Finding a crystal with a target ionisation energy among films that contain indium

The task is to find which of 15 films that contain indium reaches an ionisation energy of 4.2 eV ±0.1 eV. Candidates are run one by one with PBE+D4 in VASP. Geometries come from an earlier relaxation with PBEsol. Previous calculations provide the band gap for each candidate, listed below.

```
candidate          crystal structure                     film  band gap (eV)
GaInO3(0001)                     R-3                    9.4 Å          1.935
GaInAsP(11-20)                  P3m1                    4.1 Å          1.744
In2O3(110)                      C2/m                   12.7 Å          0.987
In3Sb2As(010)                   Imm2                    6.8 Å          0.258
Ga5In2N7(110)                      –  11 Å, In at the surface          0.233
GaIn2SbAs2(11-20)               P3m1                    8.6 Å          0.878
In2AsP(11-20)                    R3m                   10.6 Å          0.914
In2PN(110)                         –    8 Å, N at the surface          0.213
In2SbAs(110)                       –   9 Å, Sb at the surface          0.643
LiInAsCl(11-20)                  R3m                    4.2 Å          2.182
In2SbP(110)                        –   8 Å, Sb at the surface          0.505
InP(110)                           –    8 Å, P at the surface          1.326
InN(11-20)                  wurtzite                    5.3 Å          0.430
In2AsN(110)                        –    9 Å, N at the surface          0.164
InS(001)                        Pnnm                    7.9 Å          1.314
```

For films that contain indium, previous calculations show band gap and ionisation energy mostly rising together: a larger band gap, a higher ionisation energy. The choice follows from that. First candidate In2SbAs(110), result 4.4 eV. Since the value is too high, the next candidate is In2SbP(110), whose band gap is smaller (0.505 eV). Result: 4.2 eV. This crystal fits, so the search stops.